Calculations with r2SCAN in VASP are used to search 11 films that contain germanium for one with an ionisation energy of 5.577 eV, within 0.100 eV. Only one candidate is calculated at a time.

The band gap of each candidate is known from earlier calculations and is listed in the table below.

```
candidate          crystal structure             film  band gap (eV)
Al4GeO8(001)                    C2/m           15.1 Å           2.78
SiGe3(11-20)                     R3m  6.0 Å, H-capped           1.73
SiGeO4(001)                     P2_1           14.1 Å           3.49
CdGeP2(110)                    I-42d            8.1 Å           1.12
Sc2HfGeO7(010)                    Cm           13.2 Å           4.42
TiGeO4(010)                     Cmmm           12.9 Å           1.75
Si2Ge2SnC(11-20)                P3m1            3.8 Å           0.78
CaGaGeH(11-20)                  P3m1            4.2 Å           0.70
Si3GeSn2(11-20)                 P3m1  4.1 Å, H-capped           2.18
GeO2(0001)                    P3_221            5.7 Å           2.66
GeSn4Te4Se(11-20)                R3m            4.3 Å           1.12
```

Earlier results for films that contain germanium show that those with a larger band gap mostly have a higher ionisation energy. This is used to guide the choice of the next candidate.

For Si2Ge2SnC(11-20), taken first, the ionisation energy comes out as 5.088 eV.

As the result is too low, CdGeP2(110) is taken next, its band gap of 1.12 eV being larger. The calculation gives 5.564 eV.

Since the target of 5.577 eV is met within the tolerance, this crystal is taken as the answer.